Matching a wanted maximum zone-centre phonon frequency without LO shift across crystals of space group F-43m

We search 9 crystals of space group F-43m for a maximum zone-centre phonon frequency without LO shift of 782 cm⁻¹, allowing 40 cm⁻¹. One candidate at a time is calculated with PBEsol in VASP 6.6.1. Earlier calculations give the mean nearest-neighbour distance of each candidate:

\begin{tabular}{lr}
\hline
candidate & mean nearest-neighbour distance (Å) \\
\hline
Zr5SiN8 & 2.0088 \\
ZnSO4 & 1.5407 \\
InCu2Au & 2.7086 \\
Li2AlPt & 2.5951 \\
MgFePbH6 & 1.7795 \\
ZnAl4CdO8 & 1.9400 \\
MgAgPdSn & 2.8324 \\
TaNbW2 & 2.7759 \\
LiAgPtSn & 2.7683 \\
\hline
\end{tabular}

The choice of candidate rests on a trend from earlier results for crystals of space group F-43m. Those with a larger mean nearest-neighbour distance mostly show a lower maximum zone-centre phonon frequency without LO shift. We start with Li2AlPt and obtain 447 cm⁻¹. The value falls short of the target. A crystal with a smaller mean nearest-neighbour distance is next, Zr5SiN8 with 2.0088 Å, and it gives 800 cm⁻¹. This is the crystal sought. It was found after two runs.